To find the thickness of a film with (010) faces that gives Cd4Te3Se (Cm) a band gap of 1.48 eV within 0.04 eV, I ran a series of PBE calculations with Quantum ESPRESSO 7.5. Only a fixed set of settings could be run, namely 4.6, 6.9, 9.2 and 11.5 Å.

I began at 11.5 Å, which gave 1.29 eV.

At the extreme setting used first, the result came out too low. This left settings on one side only, and the following run, at 9.2 Å, gave 1.47 eV.

This is within the tolerance, so the search ended there after two runs.